I searched 12 crystals of the NiAs type for a bulk modulus of 244.04 GPa, allowing 5.00 GPa. The calculations were made with PBE in VASP, one candidate after another.

The table below lists the mean nearest-neighbour distance of each candidate, as known from earlier calculations.

| candidate | mean nearest-neighbour distance (Å) |
|---|---|
| YTe | 3.103 |
| PtSi | 2.537 |
| NbCu | 2.485 |
| InAs | 2.892 |
| ScN | 2.265 |
| PdSb | 2.782 |
| NiSi | 2.358 |
| PdSi | 2.516 |
| InP | 2.787 |
| PtSb | 2.787 |
| AlN | 2.051 |
| PtBi | 2.849 |

To choose the next candidate, I relied on earlier results for crystals of the NiAs type: those with a larger mean nearest-neighbour distance mostly show a lower bulk modulus.

1. Starting with YTe, I obtained a bulk modulus of 59.51 GPa.
2. Since this falls short of the target, I turned to a crystal with a smaller mean nearest-neighbour distance, namely AlN (2.051 Å), and obtained 240.66 GPa.

This is the crystal I was looking for, so the search ends here.